## Setting thickness of a film with (110) faces to reach a chosen minimum direct gap in Na2S (antifluorite)

This brief records a search for the thickness of a film with (110) faces that brings the minimum direct gap of Na2S (antifluorite) to 2.304 eV, to within 0.010 eV, using PBE as implemented in VASP. The geometries were not optimised in these runs but taken from relaxations performed with LDA. The runs were restricted to 6.8, 11.3, 15.8 and 20.3 Å, and no other settings can be evaluated.

At 20.3 Å, the initial calculation yields 2.495 eV. An extreme setting was used for the first run, and the resulting value exceeded the target. The remaining settings all lie on one side of it. Of these, 11.3 Å came next and gave 2.446 eV. Because the previous step fell short, the search proceeds further, to 6.8 Å. The value obtained is 2.301 eV. This meets the target within the tolerance. The search concludes after three runs.